## The band gap of crystals that contain zinc and the search for a target value

A band gap of 1.020 eV, within 0.100 eV, is the target. The 11 candidates are crystals that contain zinc, and each is calculated individually with r2SCAN in the unnamed code.

The table below lists the mean nearest-neighbour distance for each candidate. The values come from earlier calculations.

```json
[
  {"candidate": "MgZnO2 (C2/c)", "mean nearest-neighbour distance (Å)": 2.108},
  {"candidate": "Zn2Hg2TeS3 (P3m1)", "mean nearest-neighbour distance (Å)": 2.458},
  {"candidate": "Zr4Ti4ZnAg3 (I4mm)", "mean nearest-neighbour distance (Å)": 2.839},
  {"candidate": "HfZnF6 (R-3)", "mean nearest-neighbour distance (Å)": 2.005},
  {"candidate": "SrZn2Sb2 (P-3m1)", "mean nearest-neighbour distance (Å)": 2.832},
  {"candidate": "Zn3PbS4 (P3m1)", "mean nearest-neighbour distance (Å)": 2.392},
  {"candidate": "Zn5Te2Se2S (R3m)", "mean nearest-neighbour distance (Å)": 2.458},
  {"candidate": "ZnGeO3 (R-3)", "mean nearest-neighbour distance (Å)": 1.896},
  {"candidate": "ZnHg3Te2Se2 (Cm)", "mean nearest-neighbour distance (Å)": 2.630},
  {"candidate": "ZnFe2Co4Si (P4/mmm)", "mean nearest-neighbour distance (Å)": 2.414},
  {"candidate": "Zn2GaIn3O8 (R-3m)", "mean nearest-neighbour distance (Å)": 2.040}
]
```

For crystals that contain zinc, earlier results link mean nearest-neighbour distance and band gap. Those with a larger mean nearest-neighbour distance mostly have a smaller band gap. This relation guides the choice.

The first candidate, ZnGeO3, gives 3.195 eV.

The result is above the target. The next candidate, MgZnO2, has a larger mean nearest-neighbour distance of 2.108 Å and gives 2.971 eV.

Since the result lies above the target, a crystal with a larger mean nearest-neighbour distance is taken next: Zn3PbS4, at 2.392 Å, which gives 0.963 eV.

The target was 1.020 eV, and this result lies within the tolerance. This crystal is therefore the one that was sought.